# The band gap of crystals that contain sodium compared with a target value

Among 10 crystals that contain sodium, a crystal with a band gap of 3.85 eV, within 0.20 eV, is sought. Calculations with HSE06@PBE in GPAW are carried out for one candidate after another. Relaxation of the crystal structures had been carried out with PBEsol in advance.

For all candidates, the mean atomic mass is known beforehand. The values are listed below.

```
candidate   structure  mean atomic mass (u)
Na2Cd3SeS3        R3m                 62.04
Na2TaNbO6         R3m                 41.58
CsRbNaYCl6      F-43m                 54.30
NaAsSe2          R-3m                 63.96
Na4TeO5           P-1                 29.96
Na2HfMoO6          R3                 41.64
NaClO3         P2_1/m                 21.29
NaMgSb         P4/nmm                 56.35
KNaTaNbO6        Pmmm                 43.19
NaTlI2         P4/mmm                120.29
```

Earlier results for crystals that contain sodium show that those with a higher mean atomic mass mostly have a smaller band gap. This was used to guide the choice of candidates.

1. The calculation for the first candidate, NaAsSe2, yields 1.30 eV.
2. The last value lies below the target. Moving to a lower mean atomic mass, Na4TeO5 (29.96 u) is calculated, and 3.84 eV is obtained.

The target of 3.85 eV is matched within the tolerance by this crystal, and the search was closed after two runs.